### Screening nitrogen-doped crystals by substitution energy

Goal: find which of 12 nitrogen-doped crystals has a substitution energy of 1.585 eV, within 0.200 eV. We calculate the substitution energy one candidate at a time with PBE in VASP 6.6.1.

Each candidate's change in volume per atom is known from previous calculations and listed below.

| candidate | crystal structure | defect | change in volume (%) |
|---|---|---|---|
| SiGe | zinc blende | N-doped, cell of 32 atoms | -4.05 |
| MgSn2Se2S | P-3m1 | N-doped, cell of 24 atoms | -1.61 |
| TiTa2C3 | P-3m1 | N-doped, cell of 24 atoms | -0.36 |
| Si5Ge2SnC4 | P3m1 | N-doped, cell of 36 atoms | 0.28 |
| SiC | P6_3mc | N-doped, cell of 48 atoms | -0.41 |
| WO3 | ReO3 type | N-doped, cell of 32 atoms | 0.56 |
| NaTlO2 | R-3m | N-doped, cell of 28 atoms | 0.74 |
| Zr3HfO8 | I-42m | N-doped, cell of 24 atoms | 0.63 |
| ZnGaTlO4 | R3m | N-doped, cell of 28 atoms | 0.30 |
| Al2CuAgO4 | P-6m2 | N-doped, cell of 32 atoms | 0.41 |
| ZrTi3O8 | C222 | N-doped, cell of 36 atoms | 0.37 |
| AlGa2InAs4 | R3m | N-doped, cell of 32 atoms | -3.58 |

Earlier work on nitrogen-doped crystals suggests a rule of thumb: where the change in volume per atom is larger, the substitution energy is mostly higher too. We follow it here.

The first run is N-doped ZrTi3O8, giving 5.018 eV.

The last result is above the target, so the search moves to a smaller change in volume per atom. N-doped MgSn2Se2S, with -1.61 %, gives 2.578 eV.

Too high, so we chose N-doped AlGa2InAs4, with a smaller change in volume per atom of -3.58 %. It gives 1.749 eV.

So this crystal is the one the search was after. Done after three runs.